The task is to find the biaxial strain in the (111) plane that brings the density of Si (diamond) to 2.295 g/cm³, within 0.007 g/cm³, with PBEsol calculations in Quantum ESPRESSO 7.5. Calculations are available only at -2, -1, 0, +1 and +2 %.

At 0 %, the first run yields 2.329 g/cm³. Since stretching a crystal usually lowers its density and the present value is too high, +1 % is the natural next setting. It yields 2.293 g/cm³. This lies within the tolerance, and the search ends after two runs.